The question is which strain along [0001] under uniaxial stress gives Ti3AlC2 (P6_3/mmc) a mean nearest-neighbour distance of 2.2521 Å, allowing 0.0010 Å. It is settled by PBE calculations in GPAW 26.7.0. Of all possible settings, only -1.5, 0, +1.5 and +3 % are covered by calculations.

A first calculation at 0 % returns 2.2363 Å. The value so far is too low. Since stretching a crystal usually moves its atoms apart, the next setting is +1.5 %, on the side this points to. It gives 2.2438 Å. The last two runs, joined by a straight line, point to roughly +3.2 %. +3 % is the closest setting available and yields 2.2516 Å. That result meets the target of 2.2521 Å within the tolerance, so no further runs are needed.

Listed in order of execution, the runs are as follows.

| strain (%) | mean nearest-neighbour distance (Å) |
|---|---|
| 0 | 2.2363 |
| 1.5 | 2.2438 |
| 3 | 2.2516 |